### Crystals of three elements and their minimum direct gaps: finding a match

Let's find which of 9 crystals of three elements reaches a minimum direct gap of 4.34 eV, within 0.10 eV. The minimum direct gap of each candidate comes from HSE06 in VASP 6.6.1, one at a time. Just so it's clear, the relaxation of the structures was done earlier, with r2SCAN. The mean atomic mass of every candidate is known in advance, so here it is.

| candidate | structure | mean atomic mass (u) |
|---|---|---|
| Y2Ti2O7 | Fd-3m | 35.05 |
| CdSnP2 | P-4m2 | 73.27 |
| AlGaO3 | R3c | 28.94 |
| ZnCd3S4 | I-42m | 66.36 |
| Al2GaSb3 | I-4m2 | 81.49 |
| CoCuO2 | R-3m | 38.62 |
| AlGaSe2 | I4/mcm | 63.66 |
| AlGaTe2 | I4/mcm | 87.98 |
| KBiS2 | R-3m | 78.05 |

We can lean on what is known for crystals of three elements. There, those with a higher mean atomic mass have mostly shown a smaller minimum direct gap, and this guides the choice. We start with CoCuO2, and its minimum direct gap comes out at 3.22 eV. We're under the target, so the next candidate should have a lower mean atomic mass. AlGaO3 has 28.94 u, and it comes out at 5.93 eV. A straight line through the last two results puts the target at a mean atomic mass of about 34.62 u. Of the crystals left, Y2Ti2O7 comes nearest with 35.05 u, and it gives 4.40 eV. This result falls within the tolerance, which makes this crystal the one being looked for.